## Exercise: adjusting the share of N replaced by C to set the density of states near the Fermi level of TaWN2 (Pmm2)

The task is to find the share of N replaced by C at which TaWN2 (Pmm2) has a density of states near the Fermi level of 0.338 states/eV per atom, within 0.004 states/eV per atom. The calculations are carried out with r2SCAN+rVV10 in the unnamed code. The set of available settings is limited to 0, 4.17, 8.33 and 16.67 %.

Starting at 0 %, we obtain 0.381 states/eV per atom. At the extreme setting the value is too high. With no setting further out to try, the search has to continue on the opposite side, and 8.33 % is the next candidate. Its result is 0.339 states/eV per atom. This is within the tolerance, so the search stops here.